**Search among crystals of space group Cc for a set transverse speed of sound**

Search among 9 crystals of space group Cc for a transverse speed of sound of 1.605 km/s, tolerance 0.050 km/s. Method: r2SCAN in the unnamed plane-wave code, one candidate per run.

The candidates and their volume per atom, as found in earlier calculations, are as follows.

| candidate | volume per atom (Å³) |
|---|---|
| Ag2HgSnTe3S | 31.46 |
| ZnSnAsP | 23.90 |
| CdAg2SnTe3S | 31.35 |
| InCuSeS | 22.82 |
| Sc4Ga2Ge3O15 | 12.13 |
| NaH3SeO5 | 11.52 |
| CdSnAsP | 26.89 |
| NaH3SO5 | 10.65 |
| MgAg2SnTe3S | 30.89 |

The choice follows a trend seen in earlier results. For crystals of space group Cc, those with a larger volume per atom mostly have a lower transverse speed of sound.

1. Run 1 is CdAg2SnTe3S. The transverse speed of sound comes out at 1.522 km/s.
2. Too low, so we look for a smaller volume per atom. MgAg2SnTe3S has 30.89 Å³. It gives 1.592 km/s.

That matches the target of 1.605 km/s. This is the crystal sought.